Goal: find, among 15 crystals that contain lead, a crystal whose transverse speed of sound is 1.656 km/s give or take 0.080 km/s. Method: PBE, code: GPAW, one crystal per run.

From earlier calculations we already know the mean nearest-neighbour distance of every candidate. Here they are:

| candidate | mean nearest-neighbour distance (Å) |
|---|---|
| CsPbI3 (cubic perovskite) | 3.4680 |
| GePb3Se4 (Pm-3m) | 3.0484 |
| MgPb3 (P-6m2) | 3.3109 |
| ZrTiPb2O6 (P4/mmm) | 2.1627 |
| BaPbF4 (R-3m) | 2.6129 |
| Pb4Se3S (Pm-3m) | 3.0819 |
| PbSe (rock salt) | 3.1058 |
| Mg2PbO4 (spinel) | 2.0996 |
| La2TiPbO6 (R-3) | 2.1262 |
| TiPbSO2 (P4/mmm) | 2.2507 |
| Ba3PbTe4 (Pm-3m) | 3.4854 |
| ZrHfPb2O6 (P4/mmm) | 2.2586 |
| PbSbAsO6 (P312) | 1.9774 |
| PbTe (rock salt) | 3.2771 |
| CdPbSe2 (R-3m) | 2.9370 |

Among crystals that contain lead, a larger mean nearest-neighbour distance mostly goes with a lower transverse speed of sound, according to earlier results. This tells us where to look first.

First up is TiPbSO2, with a result of 3.092 km/s.

To bring the value down we choose a larger mean nearest-neighbour distance: MgPb3 has 3.3109 Å and gives 0.933 km/s.

From the two latest results, a straight line gives a mean nearest-neighbour distance of roughly 2.9559 Å. Among those left, CdPbSe2 is nearest with 2.9370 Å, and its result is 1.691 km/s.

That is close enough to 1.656 km/s, and this crystal is the one we were after.